Among 8 crystals of space group P31m, we look for one whose band gap comes to 0.405 eV within 0.040 eV, calculating the band gap with PBEsol in Quantum ESPRESSO for one candidate after another. The geometries on which these values rest were obtained earlier by relaxation with PBE. The mean atomic mass is already known for every candidate and is listed in the table below.

<table>
<tr><th>candidate</th><th>mean atomic mass (u)</th></tr>
<tr><td>Zn3Pb3TeSe3S2</td><td>103.86</td></tr>
<tr><td>Zn3Hg3TeSe3S2</td><td>102.21</td></tr>
<tr><td>Al6P5N</td><td>27.56</td></tr>
<tr><td>Al3GaIn2N6</td><td>38.70</td></tr>
<tr><td>Cd6Te5Se</td><td>115.95</td></tr>
<tr><td>B6P5N</td><td>19.48</td></tr>
<tr><td>AlGa5N6</td><td>38.30</td></tr>
<tr><td>Al2In3BN6</td><td>41.11</td></tr>
</table>

Earlier results for crystals of space group P31m show that those with a higher mean atomic mass mostly have a smaller band gap. This guides the choice among the candidates.

Taking AlGa5N6 as the first candidate, we obtain a band gap of 2.045 eV.

This is too high, so a crystal with a higher mean atomic mass comes next: Cd6Te5Se, whose mean atomic mass is 115.95 u. It gives 0.416 eV.

The calculation for Cd6Te5Se gives 0.416 eV, which meets the target, so Cd6Te5Se is the crystal sought.